### Strain along [001] under uniaxial stress and the volume per atom of Nb2AsP (Cm): locating a target value

Find the strain along [001] under uniaxial stress for which the volume per atom of Nb2AsP (Cm) equals 16.49 Å³, within 0.01 Å³. The calculations use PBEsol and run in VASP. Calculations are available only at -1.5, 0, +1.5 and +3 %.

We start at 0 %. The result is 16.33 Å³. The value so far is too low. We know that stretching a crystal usually gives it more volume. So the next setting is +1.5 %, on the side this points to. It gives 16.41 Å³. Draw a straight line through the last two results. It meets the target near +3.0 %. We run at +3 %, the closest setting. The result is 16.49 Å³. The result lies within the tolerance. We are done after three runs.